At which pressure does the mean nearest-neighbour distance of WSiGe (I4mm) come to 2.607 Å? The answer is found by calculations with r2SCAN in GPAW 26.7.0. A deviation of up to 0.001 Å is accepted. Runs are possible only at the following settings: 0, 3, 6 and 12 GPa.

At 0 GPa, the first run gives 2.623 Å. The value so far is too high. Since pressure usually brings the atoms closer together, the next setting is taken from the side this points to. That setting is 3 GPa. It gives 2.615 Å. The last two results define a straight line. This line meets the target at about 6.0 GPa. The next run uses the nearest setting, 6 GPa, and gives 2.607 Å. This meets the tolerance. The workflow ends the search.